# Candidates among crystals of space group P1 that contain oxygen with a prescribed band gap

To find a crystal with a band gap of 1.724 eV (tolerance 0.100 eV) among 11 crystals of space group P1 that contain oxygen, we calculated candidates individually with PBE in CP2K. The formation energy of each candidate, known from earlier calculations, is listed in the following table.

| candidate | formation energy (eV/atom) |
|---|---|
| ScInSiGeO7 | -2.32 |
| ZrHfTi2N4O2 | -2.02 |
| Ti3GeAs4O2 | -0.90 |
| Li3TaTe4O12 | -1.48 |
| SiO2 | -2.67 |
| Ge2SnS5O | -0.40 |
| ZrHf2SnO8 | -2.99 |
| Si3GeP4SeO | -0.43 |
| CaAlGa3O7 | -2.28 |
| Li3VTe4O12 | -1.37 |
| Li3NbTe4O12 | -1.43 |

Among crystals of space group P1 that contain oxygen, a higher formation energy has mostly gone with a smaller band gap in earlier results. The search was guided by this relation.

For ZrHf2SnO8, the first candidate, the calculated band gap is 3.380 eV. Being too high, the value calls for a higher formation energy. For ZrHfTi2N4O2, with -2.02 eV/atom, the result is 1.715 eV. No other candidates were needed, because this crystal meets the target of 1.724 eV within the tolerance.